# The electron affinity of films that contain chlorine and the search for a target value

The question is which of 12 films that contain chlorine reaches an electron affinity of 3.072 eV, to within 0.200 eV. Each candidate is calculated in turn using PBE in CP2K 2026.2. Before these calculations, the structures were relaxed with a different method, PBEsol. Earlier calculations give the following values of band gap for the candidates.

```json
[
  {"candidate": "Rb2CdCl4(100)", "crystal structure": "I4/mmm", "film": "13.0 Å", "band gap (eV)": 3.211},
  {"candidate": "ZnCl2(100)", "crystal structure": "Pna2_1", "film": "9.6 Å", "band gap (eV)": 3.244},
  {"candidate": "Cs2TiBr2Cl4(110)", "crystal structure": "Imm2", "film": "18.0 Å", "band gap (eV)": 1.719},
  {"candidate": "Si4Cl(111)", "crystal structure": "–", "film": "13 Å, H-capped, Cl at the surface", "band gap (eV)": 0.959},
  {"candidate": "BaCSNCl(010)", "crystal structure": "P2_1/m", "film": "4.6 Å", "band gap (eV)": 4.153},
  {"candidate": "Rb2K3Cl5(010)", "crystal structure": "C2/m", "film": "10.7 Å", "band gap (eV)": 4.336},
  {"candidate": "LaCl3(0001)", "crystal structure": "P6_3/m", "film": "6.5 Å", "band gap (eV)": 4.062},
  {"candidate": "Na3Ag2Cl5(010)", "crystal structure": "Immm", "film": "11.0 Å", "band gap (eV)": 2.160},
  {"candidate": "Si3GeCl(010)", "crystal structure": "–", "film": "13 Å, H-capped, Cl at the surface", "band gap (eV)": 0.665},
  {"candidate": "RbCl(001)", "crystal structure": "rock salt", "film": "13.1 Å", "band gap (eV)": 4.822},
  {"candidate": "LiAgCl2(10-10)", "crystal structure": "R-3m", "film": "6.5 Å", "band gap (eV)": 1.389},
  {"candidate": "Si2Ge2Cl(010)", "crystal structure": "–", "film": "13 Å, H-capped, Cl at the surface", "band gap (eV)": 0.375}
]
```

Among films that contain chlorine, a larger band gap has mostly come with a smaller electron affinity in earlier results. The search used this to decide which candidate to try.

The first calculation, for Rb2K3Cl5(010), gives 1.156 eV. The result is below the target, so we choose a crystal with a smaller band gap, namely Na3Ag2Cl5(010) (2.160 eV). It gives 3.019 eV. This crystal is therefore the one the search was looking for.